Runs with PBEsol in GPAW 26.7.0 are used to find the shear strain between [001] and [010] that brings the band gap of SiGe (Cm) to 0.408 eV, within 0.006 eV. The choice is limited to 0, +0.75, +1.5 and +2.25 %, since runs are possible only there.

At 0 %, the first run gives 0.423 eV. At the first setting, which lies at one end of those available, the value is too high. It follows that the next candidate is +0.75 %. This run gives 0.406 eV.

This is within the tolerance, so the search ends after two runs. By interpolation, the value 0.408 eV itself lies at about +0.662 %.